The elastic constant C11 of BN (wurtzite) should come to 936 GPa, within 1 GPa. I searched for the strain along [0001] under uniaxial stress that does this, using PBEsol in Quantum ESPRESSO 7.5. Keep in mind that the settings are limited to 0, +1.2, +2.4 and +3.6 %.

I began with a run at +3.6 %. It came out at 930 GPa.

My first run was at an end of the range. The value came out too low. That leaves settings on one side only, so I moved to +1.2 %. It gives 942 GPa.

A linear estimate from the last two runs puts the target near +2.4 %. I used +2.4 %, the closest setting available. The result was 936 GPa.

This lies within the tolerance of the target. The search took three runs.